Pressure as a handle on the band gap of Ag3Bi2SbS6 (P-3m1)

Here's a search for the pressure at which Ag3Bi2SbS6 (P-3m1) has a band gap of 0.370 eV (tolerance 0.008 eV). All runs are r2SCAN+D3(BJ), done in VASP. For the geometries, I used structures that had already been relaxed with PBE, a different method. Keep in mind that runs are only possible at 0, 1.5, 3 and 6 GPa, so the answer has to be one of those settings.

At 0 GPa, the first calculation comes out at 0.447 eV. That first value was too high, and because it came from the setting at the edge of the range, there's just one direction left to try. 1.5 GPa came next and gave 0.408 eV. A straight-line fit to the last two runs points to about 3.0 GPa. The nearest setting is 3 GPa, with a result of 0.365 eV. Good enough, as it's inside the tolerance, and the search ends there.